The candidates are 10 films with (100) faces, and the target is an ionisation energy of 3.2 eV, within 0.1 eV. Calculations with PBE+D3(BJ) in CP2K treat them one at a time. All structures were first relaxed with PBE and then used for these calculations.

Earlier calculations provide the band gap of all candidates, as summarized below.

| candidate | crystal structure | film | band gap (eV) |
|---|---|---|---|
| GaInN2(100) | Pmn2_1 | 6.8 Å | 0.894 |
| Mg2ZnO3(100) | C2/m | 19.2 Å | 2.448 |
| Al2GaAsN2(100) | P2_1 | 10.3 Å | 1.500 |
| CsLiTeO4(100) | I-4 | 6.0 Å | 3.103 |
| LaLuO3(100) | Pnma | 6.0 Å | 2.907 |
| Cs2SeC2SN2(100) | – | 8 Å, Se at the surface | 3.804 |
| Al2In3Sb3As2(100) | Imm2 | 8.9 Å | 0.738 |
| Na4AgCl5(100) | Immm | 6.0 Å | 1.469 |
| Zn5TeSe2S2(100) | I-4m2 | 6.1 Å | 1.468 |
| BaCdSbF(100) | P4/nmm | 7.0 Å | 0.476 |

For films with (100) faces, earlier results link a larger band gap with a higher ionisation energy in most cases, which indicates where to look next.

1. Calculation starts with Mg2ZnO3(100), whose ionisation energy comes out at 5.3 eV.
2. This is too high, so a crystal with a smaller band gap is next: BaCdSbF(100), with 0.476 eV. It gives 3.2 eV.

This crystal is the one sought, which ends the search after two runs.